# Dependence of the change in volume per atom of ZrSnSe4 (P-4m2) on the pressure

The aim is to find the pressure at which the change in volume per atom of ZrSnSe4 (P-4m2) reaches -4.106 %, within 0.300 %. Calculations with PBE in VASP are used to answer this. Calculations are available only at the settings 1, 2, 3 and 4 GPa.

Starting at 1 GPa, the calculation produces -1.804 %. First run: extreme setting, value too high. Only the settings on one side remain, so 2 GPa comes next. Result: -3.405 %.

The last run came closer but fell short, so the setting is moved further, to 3 GPa. This gives -4.855 %. Although the target of -4.106 % lies between the results for 2 GPa and 3 GPa, which are adjacent settings, neither result is within the tolerance. Of the two, 2 GPa comes closest, giving -3.405 %. Interpolating linearly between them, the target would be reached at about 2.5 GPa.